For Al3GaO6 (R-3), the strain along [11-20] under uniaxial stress giving a band gap of 4.461 eV, within 0.020 eV, is located through PBE calculations in Quantum ESPRESSO. Runs are possible only at -1, 0, +1 and +2 %.

The search begins at +1 %, with a result of 4.506 eV. Above target, direction unknown. Next run at -1 %: 4.635 eV. A linear estimate from the last two runs puts the target at about +1.7 %. The run at +2 %, the closest setting, gives 4.415 eV. Look at +1 % and +2 %. No other setting lies between them. The target of 4.461 eV falls between their results. But both results miss the tolerance. So the search ends with +1 % as the closest, at 4.506 eV. Drawing a straight line between the two results gives about +1.5 %.